### Steering the minimum direct gap of HfWO5 (Pmm2) with the biaxial strain in the (001) plane

This search looks for the biaxial strain in the (001) plane that gives HfWO5 (Pmm2) a minimum direct gap of 0.207 eV, within 0.007 eV. Each run is a calculation with PBEsol in VASP. The calculations could be run only at -1, 0, +1 and +2 %.

We start at +2 %. The result is 0.286 eV. The first result, from an end of the range, was too high. All remaining settings lie on one side of it. The next choice is +1 %. That run returns 0.257 eV. Following a straight line through the last two points leads to about -0.7 %. The nearest setting on offer is -1 %, and it yields 0.150 eV. The last two runs define a straight line. It hits the target at roughly +0.1 %. At 0 %, the nearest setting, the value is 0.210 eV. This meets the target closely enough, and the search ends.